Which biaxial strain in its plane gives BN (single layer) a mean nearest-neighbour distance of 1.4603 Å, within 0.0020 Å? This is determined with PET-OMat-S+D3(BJ) in UPET. No settings other than 0, +0.8, +1.6 and +2.4 % are available for runs.

The search starts at 0 %, with a result of 1.4490 Å. So far the result is too low, and because stretching a crystal usually moves its atoms apart, the search moves to +1.6 %: 1.4722 Å.

A linear estimate through the last two results gives about +0.78 %. Nearest available is +0.8 %: 1.4606 Å. This is within the tolerance. The search is complete after three runs.